### Tuning Si2Ge3SnN8 (Pm) to a wanted density by varying the strain along [010] under uniaxial stress

To find the strain along [010] under uniaxial stress that brings the density of Si2Ge3SnN8 (Pm) to 4.92 g/cm³ (within 0.01 g/cm³), I ran a series of PBEsol calculations with VASP. Only the following settings are available for the runs: -1.6, -0.8, 0, +0.8 and +1.6 %.

Starting at 0 %, the run gives 4.87 g/cm³.

The value so far is too low. Since stretching a crystal usually lowers its density, the next setting to try is -1.6 %, and that gives 4.92 g/cm³. That meets the target within the tolerance, and the search ends here.